Using GFN1-xTB in tblite 0.8.0, we calculated the bulk modulus of one candidate at a time, looking among 10 crystals that contain phosphorus for a value of 56 GPa within 1 GPa.

The volume per atom of each candidate was already known from earlier calculations and is listed below.

| candidate | structure | volume per atom (Å³) |
|---|---|---|
| Ga2In5As3P4 | R3m | 25.504 |
| GaInP2 | P-4m2 | 24.064 |
| In2AsP | I-42d | 27.244 |
| In3As2P | Cmc2_1 | 27.519 |
| BP | zinc blende | 11.969 |
| In5As3P2 | Imm2 | 27.400 |
| Al2Ga4SbAs2P3 | Cm | 23.258 |
| Ga5InP6 | Cm | 22.910 |
| In4As3P | I-42m | 27.664 |
| Al2AsP | P4/mmm | 16.714 |

Earlier data on crystals that contain phosphorus showed a larger volume per atom mostly paired with a lower bulk modulus. The next candidate was chosen with this in mind.

The search started with Al2Ga4SbAs2P3. Its bulk modulus was 64 GPa. Since the last result was too high, a candidate with a larger volume per atom was taken. For GaInP2 (24.064 Å³), 72 GPa was obtained. The calculation for GaInP2 moved the result away from the target. The rule of thumb had not held here, so volume per atom could not be the whole story, and we went on. Being too high, the result led to the choice of In2AsP, a crystal with a larger volume per atom of 27.244 Å³, which yielded 60 GPa. The last value exceeded the target, so In4As3P, with its larger volume per atom of 27.664 Å³, was calculated next, giving 56 GPa. The value was close enough to 56 GPa, and the search stopped with this crystal.